Which biaxial strain in the (0001) plane gives TaVN2 (P-6m2) a minimum optical phonon frequency of 237.9 cm⁻¹? The tolerance is 1.0 cm⁻¹. Runs with PBEsol in VASP settle this. Only the settings -2, -1, 0, +1 and +2 % are available for runs.

Starting at 0 % gives a value of 229.0 cm⁻¹. This falls short of the target. A second setting is tried to see the trend. At -2 % the result is 238.3 cm⁻¹. This value counts as a match for the target of 237.9 cm⁻¹. The search ends here. The exact target of 237.9 cm⁻¹ corresponds to roughly -1.91 %. This follows from interpolation between the runs.